## Screening crystals that contain calcium for a target effective electron mass

Which of 9 crystals that contain calcium reaches an effective electron mass of 0.78 mₑ, within 0.02 mₑ? Candidates are calculated one after another with PBEsol in VASP 6.6.1. Earlier calculations give the band gap for each candidate:

```
candidate,structure,band gap (eV)
CaMg2Bi2,P-3m1,0.5
CaTi3Pb2O9,P4mm,1.8
CaGeSnO5,C2/c,2.6
CaScPbBiO6,F-43m,2.2
Ca2Nb2O7,C2/m,4.0
Ca2ZnO3,P-3m1,3.1
Ca2AsBr,R-3m,1.3
Ca3BBr3N2,R32,3.2
CaMgSiCO6,R3,4.1
```

Earlier results for crystals that contain calcium show that those with a larger band gap mostly have a larger effective electron mass. This guides the choice of the next candidate.

The search starts with CaGeSnO5: effective electron mass is 0.34 mₑ. The value is too low. Ca2ZnO3, whose band gap is larger at 3.1 eV, gives 0.37 mₑ. Ca2Nb2O7 follows, chosen for its larger band gap of 4.0 eV. Result: 2.37 mₑ. The last two results, joined by a straight line, point to a band gap of about 3.3 eV. Next is Ca3BBr3N2 (3.2 eV): 0.38 mₑ. The search rule, applied to the data collected, narrows the required band gap to between 3.2 eV and 4.0 eV. None of the candidates still untested lies inside these limits. Ca3BBr3N2 came closest, with 0.38 mₑ. The search is therefore stopped without a crystal that meets the target of 0.78 mₑ.